Goal: find one of 11 crystals of four elements with a Young's modulus of 104.35 GPa, within 6.00 GPa. Candidates are calculated one by one with MACE-MPA-0 in MACE. Below is the volume per atom for each candidate. These values come from earlier calculations.

```
candidate           volume per atom (Å³)
BaSnTeO2 (P4/mmm)                   23.7
ScTaZnRe (F-43m)                    16.4
FeCo2Ni4Pt (P4mm)                   11.7
Mg6ZnCdS8 (Cmmm)                    18.0
YScIn2N4 (R3m)                      13.2
NiPd2PtGe2 (P-4m2)                  15.0
HfTiV2O8 (Pmmm)                     11.1
LaGaInNi (Cmmm)                     22.2
NiCuAgSn (Pm)                       15.6
Ni4CuPdSn2 (R-3m)                   13.7
TiPtRu2Si4 (Pm)                     14.5
```

The search relies on a rule for crystals of four elements. From earlier results, those with a larger volume per atom mostly show a lower Young's modulus.

We start with TiPtRu2Si4. It gives 186.51 GPa.

This is too high. So a crystal with a larger volume per atom is next: Mg6ZnCdS8, with 18.0 Å³. It gives 105.44 GPa.

The search is complete. This is the crystal it was looking for.